Using PBEsol in GPAW, we calculate the formation energy of 12 crystals of space group Pmmm that contain boron one at a time until one reaches 0.634 eV/atom, within 0.050 eV/atom. From earlier calculations, each candidate has the following mean nearest-neighbour distance:

| candidate | mean nearest-neighbour distance (Å) |
|---|---|
| ZnSnB4 | 2.0362 |
| HfMoB4 | 1.9798 |
| TaMoB4 | 1.9689 |
| ZnPbB4 | 2.0658 |
| TiMoB4 | 1.9492 |
| Ti2TaNbB8 | 1.9737 |
| NbMoB4 | 1.9710 |
| ZrAlB4 | 1.9805 |
| WMoB8 | 1.8646 |
| VMoB4 | 1.9265 |
| ZnInB4 | 2.0199 |
| ZnGeB4 | 1.9941 |

For crystals of space group Pmmm that contain boron, earlier results link a larger mean nearest-neighbour distance to a higher formation energy in most cases. We let this steer the search. First we calculate ZrAlB4, which gives a formation energy of -0.503 eV/atom. The result falls short, so we pick ZnPbB4, whose mean nearest-neighbour distance is larger at 2.0658 Å. We obtain 0.611 eV/atom. So this is the crystal we want. The search takes two runs in total.